Which of the films with (110) faces that contain tellurium has the wanted electron affinity

We seek, among 9 films with (110) faces that contain tellurium, a crystal with an electron affinity of 3.709 eV. A deviation of 0.050 eV is accepted. Each candidate is calculated separately with HSE06@PBE, using GPAW 26.7.0. The structures used here come from an earlier relaxation with r2SCAN.

Each candidate's band gap is available from earlier calculations. These values appear in the table that follows.

| candidate | crystal structure | film | band gap (eV) |
|---|---|---|---|
| MgPb2Te2Se(110) | I4mm | 6.3 Å | 1.1 |
| ZnTe(110) | zinc blende | 8.7 Å | 2.6 |
| Cd3TeSe2(110) | Cmc2_1 | 8.7 Å | 2.2 |
| Cd2TeSe(110) | Pmn2_1 | 8.0 Å | 1.7 |
| AgInTe2(110) | I-42d | 4.5 Å | 2.4 |
| Cs2Te3(110) | Cmc2_1 | 6.9 Å | 1.9 |
| SrCaTe2(110) | P4/mmm | 9.7 Å | 2.7 |
| Pb2TeSe(110) | P4mm | 12.7 Å | 1.2 |
| MgTe2(110) | Pa-3 | 5.0 Å | 1.8 |

Earlier results suggest a rule that holds for films with (110) faces that contain tellurium. Where the band gap is larger, the electron affinity is mostly smaller. We follow this rule in choosing candidates. The starting candidate is Cs2Te3(110). The value obtained is 2.561 eV. This is too low. The next candidate should have a smaller band gap. We take MgPb2Te2Se(110), with a band gap of 1.1 eV. It gives 3.694 eV. The result matches the target of 3.709 eV. This crystal is the one sought.